### Search for a wanted maximum gap near the Fermi level among indium-doped crystals

We look for a crystal with a maximum gap near the Fermi level of 1.335 eV, within 0.090 eV, among 12 indium-doped crystals. Candidates are calculated one at a time with PBEsol, using VASP. From earlier calculations, the distance to the site's neighbours is already known for each candidate. The values are as follows.

| candidate | crystal structure | defect | mean distance to neighbours (Å) |
|---|---|---|---|
| CdP2 | I4_122 | In-doped, cell of 24 atoms | 2.6579 |
| Y2Si2O7 | C2/m | In-doped, cell of 33 atoms | 2.0096 |
| Zn4SiSnO8 | I-4 | In-doped, cell of 28 atoms | 2.1269 |
| PbCl2 | Pnma | In-doped, cell of 24 atoms | 2.8815 |
| PbTiO3 | P4mm | In-doped, cell of 30 atoms | 2.1035 |
| ZnSiN2 | R3m | In-doped, cell of 28 atoms | 2.0455 |
| Al3Ga3As4P2 | P3m1 | In-doped, cell of 36 atoms | 2.5661 |
| TiCd2SnO6 | R3 | In-doped, cell of 40 atoms | 2.2235 |
| HfSiC2 | R3m | In-doped, cell of 28 atoms | 2.2872 |
| ZnSiO3 | R3m | In-doped, cell of 35 atoms | 2.1731 |
| BaTi2PbO6 | I4mm | In-doped, cell of 30 atoms | 2.1010 |
| GeO2 | P3_121 | In-doped, cell of 27 atoms | 2.0352 |

Among indium-doped crystals, a larger distance to the site's neighbours has mostly gone together with a smaller maximum gap near the Fermi level in earlier results, and the search uses this to choose the next candidate.

The search begins with In-doped GeO2. Its maximum gap near the Fermi level is 2.900 eV. The result is above the target. We therefore move to a crystal with a larger distance to the site's neighbours, namely In-doped Al3Ga3As4P2 (2.5661 Å), which gives 0.924 eV. This is too low, so the next candidate has a smaller distance to the site's neighbours: In-doped HfSiC2, whose distance to the site's neighbours is 2.2872 Å. It gives 1.293 eV. That value is close enough to 1.335 eV, so this crystal is the one sought, found after three runs.